We searched for the thickness of a film with (11-20) faces that brings the electron affinity of Mg2CdHgTe4 (P3m1) to 3.551 eV within 0.030 eV, calculating each setting with HSE06 in the unnamed plane-wave code. Calculations are available only at 4.6, 6.9, 9.2 and 11.4 Å, so the answer is limited to these settings.

At 6.9 Å, the starting point, the result is 3.379 eV. Since the value is too low and one run cannot tell which way to go, we checked 11.4 Å as well and found 3.668 eV. With the target between the values at 6.9 Å and 11.4 Å, we tried 9.2 Å, between the two, which yields 3.565 eV. The result falls within the tolerance, so no further runs are needed. In total the search took three runs.